### The biaxial strain in the (0001) plane at which Si3SnO8 (P3) attains a chosen volume per atom

The aim here is to find the biaxial strain in the (0001) plane at which Si3SnO8 (P3) has a volume per atom of 19.4 Å³ to within 0.1 Å³. We address this with rigid-ion Morse in LAMMPS 22 Jul 2025. Runs are available at -3, -1.5, 0, +1.5 and +3 % and at no other settings.

Our first calculation was done at −1.5 %. It yields 18.1 Å³. The value so far is too low. Since stretching a crystal usually gives it more volume, the next run moved to 0 %, which gave 18.5 Å³. Following a straight line through the two most recent runs, we expect the target around +3.4 %. At +3 %, the nearest available setting, we obtain 19.4 Å³. This is close enough to 19.4 Å³ to satisfy the tolerance, and the search stops at this point.